I searched 10 films that contain silver for a work function of 4.4 eV, with a tolerance of 0.1 eV, calculating one candidate at a time with PBE in VASP. I collected the mean nearest-neighbour distance of the candidates from earlier calculations in this table:

| candidate | crystal structure | film | mean nearest-neighbour distance (Å) |
|---|---|---|---|
| Zn2AgAu3(100) | – | 14 Å, Zn at the surface | 2.8353 |
| LiFe2AgAs2(100) | – | 8 Å, Ag at the surface | 2.4408 |
| Ni2AgAu2(001) | – | 7 Å, Ni at the surface | 2.5575 |
| Ag2Au(0001) | CdI2 type | 7.2 Å | 2.9291 |
| InAg(100) | C2/m | 7.2 Å | 2.9865 |
| Ag3As(0001) | P6_3/mmc | 7.2 Å | 2.9234 |
| SrAg2(110) | Imma | 6.2 Å | 2.9565 |
| InAg2(001) | – | 7 Å, Ag at the surface | 2.9106 |
| InAgSn(11-20) | P3m1 | 6.8 Å | 2.8725 |
| Al3CoNiAg(11-20) | P3m1 | 8.4 Å | 2.4832 |

I chose the next candidate using a trend from earlier results: for films that contain silver, a larger mean nearest-neighbour distance mostly means a smaller work function.

For InAgSn(11-20), my first candidate, the work function is 4.1 eV.

The value is too low, so Zn2AgAu3(100) is tried next for its smaller mean nearest-neighbour distance of 2.8353 Å. It gives 4.4 eV.

This crystal is the one I was searching for.